This search covers 14 crystals that contain lanthanum. The aim is a formation energy of -2.593 eV/atom, within 0.100 eV/atom, calculated with PBE in SIESTA, one crystal after another.

We already have the mean atomic mass of each candidate, listed here:

| candidate | structure | mean atomic mass (u) |
|---|---|---|
| LaAlO3 | P6_3/mmc | 43 |
| LiLa2NiSb4 | P-4m2 | 104 |
| La3Al2GaO9 | P-3m1 | 46 |
| LaNiIrAs2 | P4/nmm | 108 |
| SrCa4La3 | Im-3m | 83 |
| La2Y2N3F3 | Pm | 55 |
| LaZn3O4 | P-43m | 50 |
| LaYSc2O6 | R32 | 41 |
| LaGaO3 | R-3c | 51 |
| La2ScAlO6 | P4/mmm | 45 |
| LaSi | Cmcm | 83 |
| LaIr3SiGe | P6/mmm | 136 |
| La2Sn | P6_3/mmc | 132 |
| LaCdNiSi | Cmmm | 85 |

The choice follows a trend from earlier results: in crystals that contain lanthanum, the mean atomic mass and formation energy mostly rise together, so a higher mean atomic mass points to a higher formation energy.

First candidate: LiLa2NiSb4. Its formation energy comes out at -0.802 eV/atom. Above target, so a lower mean atomic mass is next: La2Y2N3F3 (55 u) gives -2.624 eV/atom. That matches -2.593 eV/atom, and the search ends with this crystal after two runs.